Search over pressure for a chosen volume per atom of BeS (wurtzite)

At which pressure does the volume per atom of BeS (wurtzite) come to 12.421 Å³, within 0.100 Å³? This was determined from PBE calculations in VASP. The available settings are limited to 0, 5, 10 and 20 GPa.

The initial run was done at 5 GPa and yields 13.822 Å³. The value so far is too high. Since pressure lowers the volume per atom, the next run uses 20 GPa, which gives 12.370 Å³. The result is close enough to the target of 12.421 Å³, and two runs were needed in total.